# Search over biaxial strain in the (0001) plane for a target volume per atom of Zn2SeS (P3m1)

For Zn2SeS (P3m1), the biaxial strain in the (0001) plane is sought at which the volume per atom equals 22.27 Å³ to within 0.05 Å³. The runs were made in SevenNet with SevenNet-0. Runs are possible at -0.8, 0, +0.8 and +1.6 % and at no other settings.

A first run was made at 0 %, giving 21.92 Å³.
The result so far is too low. Given that stretching a crystal usually gives it more volume, the appropriate next setting is +0.8 %, and the value obtained with it is 22.14 Å³.
A linear estimate from the last two runs places the target near +1.27 %. The closest available setting is +1.6 %, where 22.37 Å³ was obtained.
Between the neighbouring settings +0.8 % and +1.6 %, the results pass the target of 22.27 Å³, yet neither is within the tolerance. It is estimated by linear interpolation that the target is reached at about +1.25 %. The closest value obtained is 22.37 Å³, with +1.6 %.